### Search of crystals that contain oxygen for a wanted density

A crystal with a density of 2.4 g/cm³, within 0.2 g/cm³, was sought among 12 crystals that contain oxygen. The density was calculated for one candidate after another with PBEsol in GPAW. The candidates are listed below together with their mean atomic mass, known from before.

| candidate | structure | mean atomic mass (u) |
|---|---|---|
| Mg2GeSnO6 | C2/m | 33.6 |
| TaAsO4 | Cmmm | 53.3 |
| LaLu2AlO6 | I4/m | 61.2 |
| BaIrO3 | cubic perovskite | 75.5 |
| BaCdC2O6 | R-3m | 37.0 |
| Sr2ZrRuO6 | I4/m | 46.4 |
| Zn4S3O | Cm | 46.7 |
| WGe4SnO8 | P2/m | 51.5 |
| HfZnO3 | R-3 | 58.4 |
| Hf2TiGeO8 | P2/m | 50.5 |
| ScPb2BiO6 | P4/mmm | 76.4 |
| TiGeO4 | I-4 | 30.7 |

Earlier results for crystals that contain oxygen show that those with a higher mean atomic mass mostly have a higher density, and this was used to guide the choice of candidates.

First, Mg2GeSnO6 was calculated, with a result of 5.6 g/cm³. To bring the result down, TiGeO4 was taken next, as its mean atomic mass of 30.7 u is lower. It gave 2.5 g/cm³. This lies within the tolerance, and the search was stopped after two runs, with this crystal as the result.